Task: set the thickness of a film with (0001) faces so that the minimum direct gap of AlGaO3 (R-3) is 5.230 eV, within 0.010 eV. Method: HSE06@PBE. Program: GPAW 26.7.0. The structures used here come from a relaxation with PBE. That step came first. Calculations can be done at 4.5, 8.9, 13.4 and 17.9 Å and at no other setting.

The first run, at 4.5 Å, gives 4.395 eV. Run 1 was at an end of the available range. The value was too low. The search continues on the one remaining side. Setting 8.9 Å gives 5.236 eV. The result is close enough to the target. No further run is needed.